The aim is to find the biaxial strain in the (0001) plane at which Al2BiP (R-3m) has a strain normal to the plane of 1.402 %, to within 0.300 %. I use PBEsol in the unnamed code. Runs are available at -2.4, -1.2, +1.2 and +2.4 % and at no other settings.

Run one, at −2.4 %: 2.711 %. So far the result is too high. Because a crystal that is stretched in a plane usually gets thinner across it, the next run used +1.2 %. It gives −1.237 %.

Fitting a straight line to the last two runs, I expect the target near −1.2 %. The run at −1.2 %, the nearest option, gives 1.438 %. This meets the target within the tolerance, which ends the search after three runs.